## The band gap of crystals that contain aluminium and a search for a chosen value

I tried to identify which of 9 crystals that contain aluminium has a band gap matching 1.89 eV within 0.20 eV. For this I ran optB86b-vdW calculations in VASP, one candidate at a time. All structures were taken from an earlier relaxation with r2SCAN.

Since the mean atomic mass was already available for all candidates, I collected it in this table.

| candidate | structure | mean atomic mass (u) |
|---|---|---|
| AlHO2 | Pmn2_1 | 15.0 |
| ZrAl2PbO6 | R32 | 44.8 |
| Nb6AlIn | Pm-3 | 87.4 |
| AlInP2 | P-4m2 | 50.9 |
| AlPt | P2_13 | 111.0 |
| Al4Br7 | R-3m | 60.7 |
| Al2O3 | R-3c | 20.4 |
| Al5GaP6 | P3m1 | 32.5 |
| GaAlN2 | R3m | 31.2 |

Since earlier results for crystals that contain aluminium show that a higher mean atomic mass mostly means a smaller band gap, I used the mean atomic mass to decide where to look next. I started with AlPt, which gave 0.00 eV. To bring the result up, I went to Nb6AlIn, which has a lower mean atomic mass (87.4 u). Its result was 0.00 eV. Since the result was below the target, I moved to a lower mean atomic mass and tried Al4Br7 (60.7 u), which gave 2.30 eV. In the end, the search gave no crystal in the range I needed. My results and the search rule placed the wanted mean atomic mass between 60.7 u and 87.4 u, and none of the candidates still open to me has a value there. The nearest result I obtained belongs to Al4Br7, with 2.30 eV.